This section determines which pressure brings the density of Ba (bcc) to 9.7 g/cm³ within 0.5 g/cm³, using PBEsol in the unnamed code. Calculations are available only at -2, -1, 0, 3, 7, 15, 30, 50, 75 and 100 GPa.

The first run, at 0 GPa, gives 3.9 g/cm³. So far the value is too low. It is known that pressure raises the density. The next run accordingly used 3 GPa and obtained 5.0 g/cm³. A straight line through the previous two results crosses the target at about 15.8 GPa. Taking the nearest available setting, 15 GPa, yields 7.7 g/cm³. From a linear estimate through the last two points, the target lies at about 23.9 GPa. The next run therefore uses 30 GPa and gives 9.7 g/cm³. This meets the target 9.7 g/cm³ within the tolerance, and no further run is needed.